We search for the biaxial strain in the (001) plane that sets the mean nearest-neighbour distance of BN (zinc blende) to 1.5502 Å within 0.0020 Å. Each run uses PBEsol in GPAW. Calculations are available only at -4.5, -3, -1.5 and 0 %.

We start at −4.5 %. This gives 1.5254 Å. The result to date is too low. The next step follows from the fact that stretching a crystal usually moves its atoms apart. Setting −1.5 % gives 1.5489 Å. This is within the tolerance, so no further run is needed.